This search covers 15 gold-doped crystals, and the aim is a maximum gap near the Fermi level of 1.671 eV within 0.070 eV. Candidates are calculated one by one with r2SCAN in the unnamed code. For each candidate, the distance to the site's neighbours is already known from earlier calculations:

| candidate | crystal structure | defect | mean distance to neighbours (Å) |
|---|---|---|---|
| GeSn4Te5 | I4 | Au-doped, cell of 40 atoms | 2.98 |
| CdAs2 | I4_122 | Au-doped, cell of 24 atoms | 2.68 |
| SrCd2AsP | P4mm | Au-doped, cell of 30 atoms | 3.08 |
| GaCuSe2 | I-42d | Au-doped, cell of 40 atoms | 2.58 |
| ZnAlGaO4 | Imma | Au-doped, cell of 28 atoms | 2.13 |
| Cu2HgSiTe4 | I-42m | Au-doped, cell of 40 atoms | 2.73 |
| ZnO | wurtzite | Au-doped, cell of 36 atoms | 2.25 |
| Ag2HgSiTe2Se2 | C2 | Au-doped, cell of 32 atoms | 2.73 |
| MnNiHO3 | Cmc2_1 | Au-doped, cell of 24 atoms | 2.15 |
| ZnS | R3m | Au-doped, cell of 30 atoms | 2.45 |
| Si3N4 | P6_3/m | Au-doped, cell of 42 atoms | 2.05 |
| Mg2AsI | P3m1 | Au-doped, −0.75% biaxial strain in the (0001) plane, cell of 36 atoms | 2.54 |
| Ta2O5 | C2/c | Au-doped, cell of 42 atoms | 1.99 |
| ZnTe | wurtzite | Au-doped, cell of 36 atoms | 2.71 |
| Zr3Ni3Sb4 | I-43d | Au-doped, cell of 40 atoms | 2.80 |

Among gold-doped crystals, a larger distance to the site's neighbours has mostly gone with a smaller maximum gap near the Fermi level in earlier results. The choice of candidates follows this trend. First in line is Au-doped ZnO, whose maximum gap near the Fermi level is 0.681 eV. This is too low, so a crystal with a smaller distance to the site's neighbours is next: Au-doped Ta2O5, with 1.99 Å. It gives 1.648 eV. Its value matches the target of 1.671 eV within the tolerance, so the search ends here.